We ask at which pressure the volume per atom of LiNbO3 (R-3c) reaches 10.39 Å³, within 0.03 Å³. PET-OMAD-S calculations in UPET 0.3.1 answer this. Calculations are available only at 0, 3, 6 and 9 GPa.

A first run at 0 GPa yields 10.58 Å³. Because pressure lowers the volume per atom, a result that is too high points to 3 GPa. That setting gives 10.38 Å³. The target is reached within the tolerance. In total, two runs were made. An interpolation between the runs places exactly 10.39 Å³ at about 2.85 GPa.